Selecting among crystals that contain nitrogen by density

This section follows a search through 12 crystals that contain nitrogen for a density of 7.4 g/cm³, with a tolerance of 0.2 g/cm³, where each candidate was calculated in turn with MACE-MPA-0 in MACE.

For every candidate, the table below gives the mean atomic mass, which was known beforehand.

```
candidate,structure,mean atomic mass (u)
ScAl2GaN4,Pm,28.1
ScInN2,P-3m1,46.9
HfWMo2N4,P3m1,76.3
Zr5NbN6,P-3m1,52.8
Ta2Al3N3O4,I-4m2,45.7
ZrVSiN,R3m,46.1
Lu2PN,P4/mmm,98.7
Sc2AlN3,I4/mmm,26.5
GaN,P4_2/mnm,41.9
Ga3Fe3N4Cl4,Imm2,41.0
GaCo3N,Pm-3m,52.1
YSc3In4N8,P3m1,49.7
```

The choice of candidates was guided by a trend seen earlier for crystals that contain nitrogen: where the mean atomic mass is higher, the density is mostly higher as well.

The first calculation, for YSc3In4N8, gives a density of 5.3 g/cm³. As the result falls short of the target, HfWMo2N4, with a higher mean atomic mass of 76.3 u, is calculated next and gives 12.0 g/cm³. A linear estimate based on the last two results suggests a mean atomic mass of about 58.0 u. The nearest remaining candidate is Zr5NbN6, at 52.8 u, with a result of 7.3 g/cm³. This is the crystal the search was looking for, so no further candidates were examined.